Our goal here: a density of 6.52 g/cm³ for La2O3 (P-3m1), within 0.01 g/cm³, by choosing the right biaxial strain in the (0001) plane. All runs are done with r2SCAN in the unnamed code. The available settings are -3, -1.5, 0, +1.5 and +3 %. Nothing in between can be computed.

At 0 %, our first calculation gives 6.58 g/cm³. A value that is too high has to be corrected, and because stretching a crystal usually lowers its density, the correction means going to +1.5 %. That run gives 6.52 g/cm³. That falls within the tolerance, so the search is finished.